**The Debye temperature of MgSe (zinc blende) as a function of share of Se replaced by S**

For MgSe (zinc blende) I wanted the share of Se replaced by S at which the Debye temperature reaches 258.32 K, within 5.00 K. I searched for it with PBEsol calculations in GPAW 26.7.0. The settings are limited to 0, 25, 50 and 100 %, so any run has to use one of them.

The search began at 0 %, with a result of 241.09 K.

Starting from the extreme setting gave a result below the target, so there was only one direction left to go. I moved to 25 %, and the result was 260.39 K.

Since this lies within the tolerance, no further runs were needed. The search took two runs in total.

Exactly 258.32 K would be reached at about 22.3 %, by interpolation between the runs.